Which of 12 crystals that contain gallium has a Young's modulus of 146.33 GPa, within 6.00 GPa? We calculate the Young's modulus for one candidate at a time with PET-MAD-S 1.6 in UPET 0.3.1.

For each candidate, the volume per atom is available from previous calculations and is listed below.

\begin{tabular}{lrr}
\hline
candidate & structure & volume per atom (Å³) \\
\hline
GaCuAsBr & I2\_12\_12\_1 & 23.634 \\
La3Ga2InPt3 & Amm2 & 22.599 \\
AlGa2SbP2 & P3m1 & 23.025 \\
ScAlGaInS6 & Cm & 22.371 \\
GaIn2Sb2As & Pm & 30.685 \\
GaCuS2 & I-42d & 18.642 \\
AlGa2Au3Te6 & Cm & 30.753 \\
Ga6Sb4AsP & Cm & 26.217 \\
Ga3AsPN & Imm2 & 17.656 \\
Al3GaIn2Sb6 & Cm & 31.129 \\
Ga4AsN3 & P-43m & 13.864 \\
AlGaInN3 & Pmm2 & 12.276 \\
\hline
\end{tabular}

For crystals that contain gallium, earlier results suggest that the Young's modulus is mostly lower where the volume per atom is larger. We let this guide the search.

1. We start with Al3GaIn2Sb6, which gives 65.03 GPa.
2. The result is below the target, so we pick a crystal with a smaller volume per atom. La3Ga2InPt3, at 22.599 Å³, gives 79.91 GPa.
3. Since this falls short, the next candidate should have a smaller volume per atom. We take Ga3AsPN, with 17.656 Å³, and get 144.75 GPa.

The value agrees with the target within the tolerance, and the search is complete after three runs.